Using GPAW with LDA, we search for the pressure that gives Cu2O (Pn-3m) a band gap of 0.837 eV, accepting any result within 0.020 eV of this value. As a preliminary step, the crystal structures had been relaxed with PBEsol, and these structures were then used unchanged. Runs are available at 0, 5, 10, 15 and 20 GPa and at no other setting.

A first calculation at 0 GPa gives a value of 0.581 eV. The extreme setting used in the first run produced a value that was too low, which leaves only one side of the range open. The run with 5 GPa follows and gives 0.675 eV. A linear estimate based on the two latest runs puts the target near 13.6 GPa. Running at 15 GPa, the nearest available setting, we obtain 0.842 eV. This lies within the tolerance around the target of 0.837 eV, so the search ends here after three runs.

Below, the runs are listed one by one in the order in which they were made.

| pressure (GPa) | band gap (eV) |
|---|---|
| 0 | 0.581 |
| 5 | 0.675 |
| 15 | 0.842 |